We want the ionisation energy of AlTlAsP (P3m1) to be 5.00 eV, within 0.02 eV, and vary the thickness of a film with (11-20) faces to get there. The calculations use r2SCAN in GPAW. Only the following settings can be run: 6.2, 8.2, 10.3 and 12.3 Å.

At 6.2 Å the result is 5.42 eV.

First run: extreme setting, value too high. Only the settings on one side remain, so 10.3 Å comes next. Result: 5.14 eV.

The last step went the right way but not far enough, so the next run is at 12.3 Å, further on. It gives 5.01 eV.

This is within the tolerance, so the search stops here.